To find which of 13 crystals that contain niobium reaches a maximum zone-centre phonon frequency without LO shift of 571 cm⁻¹ within 10 cm⁻¹, calculations with PET-OMat-S in UPET are made candidate by candidate.

Earlier calculations provide the bulk modulus for every candidate, as collected in the following table.

```
candidate    structure  bulk modulus (GPa)
TiNb3C2N2          R3m                 275
TaNb2Co3            Cm                 186
ZrNb2Mo3N6        P3m1                 264
HfNb2Si6          C222                 160
Ti3NbSi2Ge2       Pmmm                 127
Ta2NbN3         Pmc2_1                 300
TiNbC2          P4/mmm                 268
TaNb2P3           P2/m                 163
TiNb5CN5          P4mm                 279
TaNb3C4           R-3m                 292
ZrNb3Si4            Pm                 173
Ta3NbCo8           R3m                 212
TaNb2CN2            C2                 307
```

Earlier results for crystals that contain niobium show that those with a higher bulk modulus mostly have a higher maximum zone-centre phonon frequency without LO shift, which guides the choice among these candidates.

For Ta2NbN3, the first candidate, the result is 666 cm⁻¹. Since the result is too high, the next candidate has a lower bulk modulus. This is ZrNb2Mo3N6, at 264 GPa, and it gives 607 cm⁻¹. With the result above the target, TaNb2Co3 is chosen for its lower bulk modulus of 186 GPa. It gives 257 cm⁻¹. Too low a result calls for a higher bulk modulus, and Ta3NbCo8, with 212 GPa, gives 357 cm⁻¹. No crystal was found. According to the guiding rule and the values computed so far, the wanted structure should have a bulk modulus between 212 GPa and 264 GPa, but no untried candidate has a value in that range. The closest result was the 607 cm⁻¹ obtained for ZrNb2Mo3N6.